This search covers 9 crystals of space group R32 and targets a transverse speed of sound of 2.46 km/s within 0.08 km/s. The transverse speed of sound is calculated for each candidate in turn, with PET-OMAD-S in UPET. We start from the mean nearest-neighbour distance of the candidates, as found in earlier calculations.

```
candidate  mean nearest-neighbour distance (Å)
Ta3Nb3Al2                               2.6492
Zr5Be                                   2.9324
Ta2NbN3                                 2.2109
Ni3Se2                                  2.3381
AlInS3                                  2.4489
Ni3S2                                   2.2178
Ta3Al2W3                                2.5947
TaNb2N3                                 2.2118
TaV2N3                                  2.0814
```

Since earlier results for crystals of space group R32 mostly pair a larger mean nearest-neighbour distance with a lower transverse speed of sound, we choose candidates accordingly.

The first result, for TaV2N3, is 4.78 km/s. The result is above the target. Next is Ta3Nb3Al2, with a larger mean nearest-neighbour distance of 2.6492 Å, giving 2.30 km/s. A straight line through the last two results puts the target at a mean nearest-neighbour distance of about 2.6126 Å. The closest remaining candidate is Ta3Al2W3 (2.5947 Å), which gives 2.49 km/s. That matches the target of 2.46 km/s, so this is the crystal sought.